# Tuning the density of CsSnI3 (cubic perovskite) by share of I replaced by Br

We determine the share of I replaced by Br for which the density of CsSnI3 (cubic perovskite) equals 4.24 g/cm³ within 0.01 g/cm³, and we do so by running rSCAN calculations in VASP 6.6.1. Our runs are limited to the settings 0, 33.3, 66.7 and 100 %.

At 66.7 %, our first run yields 4.17 g/cm³. The value lies below the target. Since a single run does not tell us the direction, we try 100 % next and obtain 4.10 g/cm³. A linear estimate from the last two points puts the target at about 33 %. The closest setting available is 33.3 %, and it yields 4.24 g/cm³. Since the value is within the tolerance, the search ends.